Goal: a bulk modulus of 99.79 GPa, to within 3.00 GPa. The candidates are 8 crystals of space group R-3. SevenNet-l3i5+D3(BJ) calculations in SevenNet are run for one at a time.

From earlier calculations, we already have the volume per atom for each candidate:

```
candidate	volume per atom (Å³)
ScInO3	12.377
Ba2Hf7Se16	25.492
Ba2Zr2Ti3O12	12.837
Na2NbSbO6	11.871
LaTaPb2O6	15.529
Ba2Hf7S16	22.182
Li8GeO6	7.955
La2ScAlO6	12.080
```

A rule from earlier results applies to crystals of space group R-3. Those with a larger volume per atom mostly have a lower bulk modulus. So the volume per atom guides the choice.

We start with La2ScAlO6. The result is 172.21 GPa.

That is too high. So a crystal with a larger volume per atom comes next: Ba2Hf7S16, whose volume per atom is 22.182 Å³. It gives 80.46 GPa.

The value is below the target. Next is LaTaPb2O6, with a smaller volume per atom of 15.529 Å³. It gives 101.04 GPa.

That is close enough to 99.79 GPa. The search ends after three runs.